I looked for the biaxial strain in the (0001) plane at which the mean nearest-neighbour distance of AlGa2Sb2P (P3m1) comes to 2.5044 Å, within 0.0010 Å, using PBEsol in VASP. Runs are possible only at 0, +0.75, +1.5 and +2.25 %.

The first setting is +1.5 %. The result is 2.5199 Å. The value so far is too high. Since stretching a crystal usually moves its atoms apart, the next run was 0 %, which gave 2.5038 Å. This meets the target of 2.5044 Å within the tolerance, and the search stops after two runs.